The task here is to find the pressure at which TaAlCoRu (P4mm) has a Fermi velocity of 3.355 ×10⁵ m/s, allowing 0.004 ×10⁵ m/s either way. The calculations use PBE in FLEUR. For the structures themselves I relied on a prior relaxation with PBEsol. For this question, I am limited to 0, 2, 4 and 6 GPa.

I begin at 0 GPa, which gives 3.292 ×10⁵ m/s.

At the extreme setting I started from, the result was too low. With just one direction left open, 2 GPa is next, and it gives 3.324 ×10⁵ m/s.

A straight line through the last two runs reaches the target at about 3.9 GPa. The nearest setting available is 4 GPa, which gives 3.353 ×10⁵ m/s.

This result lies within the tolerance of the target value, so no further run is needed.